# Finding the biaxial strain in the (110) plane that gives PbSe (rock salt) a chosen minimum direct gap

The question is at which biaxial strain in the (110) plane the minimum direct gap of PbSe (rock salt) reaches 1.233 eV, within 0.006 eV. Calculations with PBE0@PBE in GPAW answer it. Before these calculations, the structures were relaxed with PBEsol. The available runs are limited to -0.8, 0, +0.8 and +1.6 %.

The first run, at 0 %, gives 1.166 eV. The result is too low, but one run cannot show which way to move. A second run at −0.8 % gives 1.114 eV. A linear estimate from the last two runs puts the target near +1.03 %. The closest available setting is +0.8 %, which gives 1.204 eV. A straight line through the last two runs reaches the target at about +1.32 %. The nearest setting available is +1.6 %. It gives 1.230 eV. The result is close enough to the target. The search took four runs.